**The volume per atom of SiGe2Sn (P-4m2) as a function of the strain along [001] under uniaxial stress**

Using VASP 6.6.1 with r2SCAN, we search for the strain along [001] under uniaxial stress at which the volume per atom of SiGe2Sn (P-4m2) comes to 25.10 Å³ within 0.03 Å³. We can run calculations at 0, +1.2, +2.4 and +3.6 %, and at no other settings.

At 0 %, the starting point, the result is 24.77 Å³. It is well established that stretching a crystal usually gives it more volume. With the current value too low, the sensible next choice is +2.4 %, and it yields 25.04 Å³.

That moved toward the target without reaching it, so the next run goes further, to +3.6 %, and gives 25.19 Å³. This search finds no suitable setting. The closest result is 25.04 Å³, from +2.4 %, and it belongs to the neighbouring pair +2.4 % and +3.6 %, whose results lie on either side of the target of 25.10 Å³ without either being within the tolerance. A straight line between them reaches the target at roughly +2.9 %.

All runs mentioned above appear in the table below, arranged in the order in which they were performed.

| strain (%) | volume per atom (Å³) |
|---|---|
| 0 | 24.77 |
| 2.4 | 25.04 |
| 3.6 | 25.19 |